In this search, the setting that changes is the shear strain between [11-20] and [1-100], and the goal is a minimum direct gap of 0.308 eV for AlGaIn4N6 (P3), within 0.006 eV. All runs use PBEsol in VASP 6.6.1. It helps to keep in mind that the calculations cover just 0, +1.5, +3 and +4.5 %, and nothing beyond these settings.

The search opens at 0 %, with a result of 0.418 eV.
The first run already used a setting at one end of the available range, and its result came out too high. That leaves only settings on one side to try, so the next run uses +3 %. It gives 0.345 eV.
A linear estimate from the last two runs puts the target near +4.5 %. The nearest setting we can use is +4.5 %, and it yields 0.307 eV.
With this, the target of 0.308 eV is met within the tolerance, and no further runs are needed.